At which biaxial strain in the (001) plane does the minimum direct gap of Rb2KInF6 (Fm-3m) reach 5.42 eV, within 0.01 eV? Calculations with PBE in CP2K 2026.2 answer this. The crystal structures were relaxed beforehand with r2SCAN. The available settings are 0, +1.2, +2.4 and +3.6 %, and no other values can be run.

The search begins with a run at +3.6 %, which gives 5.34 eV. Next comes +2.4 %, which gives 5.42 eV. It is chosen because the first run, made at the extreme setting, gave a value that was too low, so only settings on the opposite side are left to try. The search is therefore complete after two runs, with the result within the tolerance.